This record addresses the following question: at which pressure does the lattice parameter c of SrHfTi2O6 (P4/mmm) reach 7.5590 Å, within 0.0030 Å? The answer is determined by calculations with PBEsol in Quantum ESPRESSO. The search is restricted to the computed settings, namely 0, 2, 4 and 6 GPa.

At 2 GPa, the initial calculation yields 7.6002 Å.

As pressure usually shortens the lattice parameters, and the value obtained so far was too high, the search continued with 6 GPa. The result was 7.5578 Å.

This is within the tolerance, and the search ends here.